Calculations with GFN1-xTB (tblite) were used to establish which biaxial strain in the (0001) plane brings the density of BN (P-6m2) to 2.22 g/cm³, with a tolerance of 0.01 g/cm³. Only the settings 0, +1.5, +3 and +4.5 % were accessible in the calculations.

The first run, at +1.5 %, gives 2.17 g/cm³. It is known that stretching a crystal usually lowers its density. With the current value too low, 0 % is chosen next and yields 2.23 g/cm³. The result meets the target of 2.22 g/cm³ within the tolerance, which ends the search. Exactly 2.22 g/cm³ would correspond to about +0.25 %, as interpolation between the runs shows.